This search looked for the pressure at which Cu3SbS4 (I-42m) had a lattice parameter a of 5.20 Å, within 0.01 Å. All runs used PBEsol in the unnamed code. Calculations were possible only at 0, 4, 8 and 12 GPa, so the search was restricted to these settings.

The first run, at 0 GPa, gave 5.34 Å. So far the value had been too high. It is established that pressure usually shortens the lattice parameters, so 4 GPa was chosen for the next run, and it gave 5.26 Å.

A linear estimate from the last two runs put the target at about 7.0 GPa, so we ran at 8 GPa, the closest setting available. It gave 5.20 Å. That result was close enough to 5.20 Å, so the search stopped after three runs.